This search targets a band gap of 3.400 eV (within 0.005 eV) for NaLaTi2O6 (P4/mmm) by varying the strain along [110] under uniaxial stress. All runs use HSEsol in VASP 6.6.1. The geometries come from an earlier relaxation with r2SCAN, not from the method used for the properties. For this question I was limited to -1.6, -0.8, 0, +0.8 and +1.6 %.

My first run, at 0 %, gives 3.391 eV. This is too low, and a single run does not show which direction to take, so I run a second calculation at -1.6 %. It gives 3.415 eV. From a linear estimate based on the last two runs, I expect the target near -0.60 %. I run the closest available setting, -0.8 %, and obtain 3.403 eV. This is close enough to 3.400 eV to meet the tolerance, and I stopped there.